Finding a target formation energy within crystals that contain sulfur

We search 13 crystals that contain sulfur for one with a formation energy of −0.322 eV/atom to within 0.060 eV/atom. Candidates are calculated one after another using LDA in SIESTA.

For all candidates, the mean atomic mass is known in advance, as given in the following table.

| candidate | mean atomic mass (u) |
|---|---|
| Ga2SeS2 (P-3m1) | 57 |
| NbWSn2S8 (P3m1) | 64 |
| NaLi3S2 (Pn-3m) | 18 |
| Zn5CdTe3S3 (P3m1) | 77 |
| Tl8TeSe4S3 (P3m1) | 136 |
| Cd2PbSeS2 (P3m1) | 96 |
| ZnCdHgS3 (P3m1) | 79 |
| CdHg5Te3S3 (P3m1) | 133 |
| Zr2SeS3 (P3m1) | 60 |
| MoSeS (P-6m2) | 69 |
| MoSeS (P3m1) | 69 |
| Cs2RbTaS8 (I-42m) | 66 |
| SrAlS2F (P4/mmm) | 40 |

In crystals that contain sulfur, as earlier results show, those with a higher mean atomic mass mostly also have a higher formation energy. The search is directed accordingly. The search begins with Cs2RbTaS8. Its formation energy is −1.064 eV/atom. The result lies below the target. Moving to a higher mean atomic mass, we calculate Cd2PbSeS2 (mean atomic mass 96 u) and find −0.523 eV/atom. Because this is too low, the search moves to CdHg5Te3S3, a crystal with a higher mean atomic mass of 133 u. Its result is −0.176 eV/atom. For the wanted crystal, the guiding rule and the computed results point to a mean atomic mass in the range from 96 u to 133 u. None of the candidates not yet tried lies within that range, and so the search stops after the three runs. The nearest value we obtained was −0.176 eV/atom, for CdHg5Te3S3.